Which pressure gives Au (fcc) a lattice parameter a of 4.034 Å, within 0.004 Å? This is found by calculation, with LDA in ABINIT. The available settings are 0, 3, 6 and 12 GPa, and no others.

The first run, at 3 GPa, gives 4.025 Å. So far the result is too low. It is known that pressure usually shortens the lattice parameters. The search therefore moves to 0 GPa, which gives 4.045 Å. No available setting reaches 4.034 Å within the tolerance. The target sits between the neighbouring settings 0 GPa and 3 GPa, and a straight line between their results meets it at about 1.7 GPa. The nearer of the two is 3 GPa, which gives 4.025 Å.